**Lattice parameter a of BaHf2PbO6 (P4/mmm) as a function of pressure**

The goal is the pressure at which BaHf2PbO6 (P4/mmm) has a lattice parameter a of 4.1429 Å, to within 0.0030 Å. Runs use MACE-MPA-0+D3(BJ) in MACE. The calculations can be run at 0, 2.5, 5 and 7.5 GPa and at no other settings.

A first run at 0 GPa yields 4.1616 Å. The current result is too high, and pressure usually shortens the lattice parameters. The search therefore moves to 5 GPa and obtains 4.1245 Å. The last two runs, joined by a straight line, point to about 2.5 GPa. The closest setting we can use is 2.5 GPa, giving 4.1425 Å. This meets the target of 4.1429 Å within tolerance, and the search ends after three runs in total.